To identify which of 13 crystals with the half-Heusler structure has a band gap of 0.581 eV within 0.040 eV, we compute the band gap of individual candidates sequentially with LDA in ABINIT. Earlier calculations provide the volume per atom for every candidate, as summarised in the following table.

```
candidate	volume per atom (Å³)
CaAuSb	24.2
InNiBi	20.6
CaAuP	20.7
ZrCoSb	17.8
LiMgN	9.8
TaRuAs	16.8
NbGaPt	17.6
InNiSb	19.1
TaTlPt	19.8
NbFeBi	17.7
TiRuTe	18.2
LiAgS	16.4
MgCuBi	20.5
```

Earlier results for crystals with the half-Heusler structure show that those with a larger volume per atom mostly have a smaller band gap. This tendency guides the choice of candidates. The search starts with MgCuBi, which gives 0.000 eV. With the result too low, NbFeBi is selected for its smaller volume per atom (17.7 Å³). Its calculated value is 0.586 eV. Its result meets the target of 0.581 eV, so this is the crystal that was looked for.